For LaYGa2O6 (R32), which pressure gives a density of 7.034 g/cm³? Within 0.030 g/cm³ is close enough. Calculations with PBE in VASP 6.6.1 will tell. The available settings are 0, 5, 10 and 15 GPa. No others can be run.

To begin, we take 0 GPa. This yields 6.519 g/cm³.
The result so far is too low. Physics gives a guide here: pressure raises the density. Following it, we choose 10 GPa and obtain 6.880 g/cm³.
Fit a straight line to the last two points. It meets the target at about 14.3 GPa. So the next run is at 15 GPa, the nearest setting, and gives 7.038 g/cm³.
That is close enough to 7.034 g/cm³. The search stops after three runs.